# A screen of crystals of two elements for a chosen elastic constant C13

We search 16 crystals of two elements for an elastic constant C13 of 198.80 GPa, within 7.00 GPa, and calculate the elastic constant C13 for one candidate at a time with SevenNet-0 in SevenNet.

Each candidate's volume per atom is known from earlier calculations. The values are as follows.

```
candidate,volume per atom (Å³)
Ta8C5 (R-3m),13.185
Hf5Cd (P-62m),22.106
In6Ni (P4/mmm),24.121
In3Cu5 (P-6m2),16.382
AlB2 (P6/mmm),8.552
In2Pd (R3m),21.134
Si5Sn3 (R3m),25.534
Ta5P6 (P6_3/mcm),16.754
GeO2 (P3_221),14.318
Ti3Mo2 (R-3m),16.074
Au4Ru (R-3m),17.098
Nb2Se5 (I4/mmm),40.893
Ge11Sn (P3m1),24.849
AlCu (R-3m),13.720
SiO2 (P4_2/mnm),8.034
NiRu2 (P-3m1),12.994
```

Earlier results for crystals of two elements show that those with a larger volume per atom mostly have a lower elastic constant C13. I use this to guide the choice. We begin the search with NiRu2. Its elastic constant C13 comes out as 179.37 GPa. Since the last value is too low, the next candidate is AlB2, with a smaller volume per atom of 8.552 Å³. We obtain 44.93 GPa. With AlB2, the result moves the wrong way, contrary to the rule of thumb. This shows that more than the volume per atom matters, so we keep searching. Because the result is too low, we move to a smaller volume per atom and choose SiO2 (8.034 Å³). Its result is 201.57 GPa. That is close enough to 198.80 GPa, and the search ends with this crystal.